For Sb2Se3 (single layer), we look for the share of Se replaced by S that gives a film height of 6.503 Å within 0.020 Å. The film height is calculated with PBE, using VASP. Only the following settings can be used in a run: 0, 16.7, 66.7, 83.3 and 100 %.

At 66.7 %, the first run gives 6.692 Å. This is too high. One run does not show which direction to go, so a second run is made at 16.7 %. It gives 6.885 Å.

Since the result moved the wrong way, we change direction and run at 83.3 %. The result is 6.683 Å. Continuing in the same direction, we run at 100 %. The result is 6.508 Å. This result is within the tolerance, and the search ends after four runs.